We look for a Young's modulus of 98.7 GPa, within 10.0 GPa, among 9 crystals of three elements. One crystal is calculated at a time. The method is PET-MAD-S 1.6, and the program is UPET.

For reference, the table gives the mean nearest-neighbour distance of all candidates. The numbers are from earlier calculations.

| candidate | mean nearest-neighbour distance (Å) |
|---|---|
| SiSn3Se8 (C2/m) | 2.545 |
| CuAu2Sn (P4mm) | 2.676 |
| AlGa3Bi4 (P-43m) | 2.755 |
| WMoN2 (Pnnm) | 2.174 |
| Ta4Nb3C7 (R-3m) | 2.229 |
| Hf5C2N3 (I4/mmm) | 2.265 |
| Ta2NbGe6 (C222) | 2.655 |
| Mg3Se2S (Imm2) | 2.497 |
| AlWSe4 (C2/m) | 2.444 |

The choice of candidate relies on earlier results for crystals of three elements. In those results, the Young's modulus is mostly lower where the mean nearest-neighbour distance is larger.

The first candidate is Ta4Nb3C7. Its Young's modulus comes out as 332.6 GPa. The value is too high. The next crystal, Mg3Se2S, has a larger mean nearest-neighbour distance of 2.497 Å. The result is 49.5 GPa. From a straight line through the last two results, the mean nearest-neighbour distance should be about 2.450 Å. AlWSe4, with 2.444 Å, is the nearest one left. It gives 94.8 GPa. This matches the target of 98.7 GPa within the tolerance. The search ends with this crystal.